Problem: find the thickness of a film with (010) faces at which the electron affinity of MgZn2CdTe4 (Cm) reaches 3.224 eV within 0.020 eV. The electron affinity is calculated with PBE in GPAW. Runs can be performed at 4.5, 6.7, 9 and 11.2 Å, and at no other setting.

At 11.2 Å the calculation yields 3.709 eV. An extreme setting was used first and gave a value above the target. The search is thus confined to the settings on the opposite side, of which 9 Å is taken next. It yields 3.631 eV. The change was in the correct direction but too small. Continuing to 4.5 Å gives 3.229 eV. The deviation from 3.224 eV is within the tolerance. The search is complete after three runs.